### Search among films that contain lithium for a given electron affinity

Which of the 8 films that contain lithium has an electron affinity of 2.449 eV, within 0.070 eV, is found by calculating candidates in turn with PBE+D3(BJ) in CP2K 2026.2. The geometries come from an earlier relaxation with PBE. The following table lists the band gap of each candidate, known from earlier calculations.

```
candidate         crystal structure                     film  band gap (eV)
CsLiTeO4(100)                   I-4                   15.1 Å            2.6
LiCl(11-20)                wurtzite                   13.7 Å            5.8
Li5Zn7Ag2P7(110)                  –  14 Å, Ag at the surface            0.6
Li5Zn7Cu2P7(110)                  –  14 Å, Cu at the surface            0.6
LiAlO2(11-20)                  R-3m                    7.1 Å            3.3
LiZnP(110)                        –  14 Å, Li at the surface            1.2
LiAlS2(11-20)                   R3m                    9.5 Å            2.1
Li5Zn7In2P7(110)                  –  14 Å, In at the surface            0.8
```

Earlier results for films that contain lithium show that those with a larger band gap mostly have a smaller electron affinity. This guides the choice of the next candidate. The search begins with Li5Zn7Cu2P7(110), which gives 4.270 eV. The last result is too high, so the next candidate has a larger band gap: LiAlO2(11-20), with 3.3 eV. It gives 2.400 eV. The result is within the tolerance, so this is the crystal that was looked for.